This section determines the biaxial strain in the (001) plane at which the effective electron mass of BaSrTiPbO6 (Pmm2) reaches 0.68 mₑ, within 0.01 mₑ, using PBE calculations in the unnamed plane-wave code. Calculations are available only at the settings 0, +0.8, +1.6 and +2.4 %.

Starting at 0 %, the calculation returns 0.71 mₑ. The value from the first run, made at the end of the available range, is too high. The search accordingly moves to the settings that remain on one side, beginning with +0.8 %, which gives 0.64 mₑ. The search ends without a setting that satisfies the tolerance. The results for 0 % and +0.8 %, adjacent among the available settings, bracket the target of 0.68 mₑ without falling within the tolerance of it. The closest result is 0.71 mₑ, obtained with 0 %. A straight line between the two results meets the target near +0.34 %.